# Finding the thickness of a film with (10-10) faces at which AlN (wurtzite) reaches a given minimum direct gap

In this exercise we look for the thickness of a film with (10-10) faces at which AlN (wurtzite) has a minimum direct gap of 2.78 eV, within 0.01 eV. The calculations are done with PBE+D3 in SIESTA 5.4.2. Before these calculations, the structures were relaxed with LDA, a different method. The setting cannot be varied freely here, because results can be obtained at 5.4, 10.7, 16.1 and 21.4 Å and at no other values.

Our first run is made at 21.4 Å, and it gives 3.02 eV. The value from the first run, made at an extreme setting, is too high. Because no setting lies further out on that side, the search must turn toward the others, and the next run, with 16.1 Å, gives 2.98 eV. The value moved the right way, though not far enough. A run further on, at 5.4 Å, gives 2.78 eV. This is within the tolerance of the target, so the search ends here.